For GeSn3O8 (I-42m), which biaxial strain in the (001) plane brings the volume per atom to 10.722 Å³, within 0.030 Å³? We calculate it with PBEsol, using the unnamed code. The available runs are at -2.4, -1.2, 0, +1.2 and +2.4 % only.

We start at 0 % and get 10.869 Å³. So far the result is too high. The physics helps here: stretching a crystal usually gives it more volume. Following that, we run −1.2 % and obtain 10.742 Å³. The result matches 10.722 Å³ within the tolerance, which ends the search after two runs.